### Which strain along [110] under uniaxial stress gives the wanted volume per atom for AlAgPtRu2 (I4mm)

The question was which strain along [110] under uniaxial stress brings the volume per atom of AlAgPtRu2 (I4mm) to 14.45 Å³, give or take 0.01 Å³. I answered it with PBEsol runs in VASP. We can only run it at 0, +1.5, +3 and +4.5 %.

At 0 %, the result was 14.32 Å³. So far the value is too low. Since stretching a crystal usually gives it more volume, the next setting should be +3 %. It gives 14.45 Å³. This lies within the tolerance of the target. The search took two runs.